## Pressure and the minimum direct gap of ZnS (zinc blende)

Calculations with PBEsol, performed in VASP 6.6.1, are used to determine the pressure at which ZnS (zinc blende) attains a minimum direct gap of 2.194 eV, within 0.020 eV. No settings other than 0, 1.5, 3 and 6 GPa are accessible to calculation.

The search begins at 0 GPa, where the result is 2.087 eV. The value from the first run was too low, and that run already used an extreme setting. So the search can only go one way. 3 GPa comes next and gives 2.241 eV. A straight line through the last two runs reaches the target at about 2.1 GPa. The nearest available setting, 1.5 GPa, gives 2.166 eV. The search ended without a matching setting. The results for 1.5 GPa and 3 GPa, adjacent among the available settings, bracket the target of 2.194 eV, yet both lie outside the tolerance. The nearest result, 2.166 eV, belongs to 1.5 GPa, and a straight line between the two results reaches the target at approximately 2.1 GPa.